**Picking out one of the crystals that contain magnesium by its shear modulus**

Out of 8 crystals that contain magnesium, which one has a shear modulus of 45.1 GPa, within 1.0 GPa? We calculate shear modulus one candidate at a time with SevenNet-l3i5 in SevenNet 0.13.0. The table below collects the formation energy of the candidates, as found in earlier calculations.

| candidate | structure | formation energy (eV/atom) |
|---|---|---|
| LiMg | CsCl type | -0.0559 |
| MgCd2Cu2HgO6 | Cm | -0.8918 |
| Mg4ZnCdO6 | Cm | -2.1551 |
| Mg3ZnF8 | Imm2 | -3.2683 |
| Mg3PbTe2Se2 | Pm | -0.8469 |
| Sr2CaMgC4O12 | Pm | -2.2013 |
| MgBePb2As4 | I-4 | -0.0885 |
| MgZn2CdS4 | Amm2 | -0.8733 |

So to pick the next candidate, we lean on what earlier results show for crystals that contain magnesium: those with a higher formation energy mostly have a lower shear modulus.

Starting with Mg3PbTe2Se2, the result is 5.8 GPa. Too low. Next is Mg3ZnF8, whose formation energy is lower at -3.2683 eV/atom, and it gives 45.6 GPa. So this is the crystal we were looking for.